Calculations with PBE in VASP were used to determine the biaxial strain in the (001) plane for which AlInAs2 (P-4m2) reaches a band gap of 0.410 eV, within 0.005 eV. The available runs are restricted to 0, +1, +2 and +3 %, and intermediate settings were not computed.

The first run, at +1 %, gives 0.446 eV. Since the value is too high and one run cannot tell which way to go, we checked +3 % as well and found 0.374 eV. A straight line through the last two runs reaches the target at about +2.0 %. The nearest available setting is +2 %, which gives 0.412 eV. This lies within the tolerance around the target of 0.410 eV, so the search ends after three runs.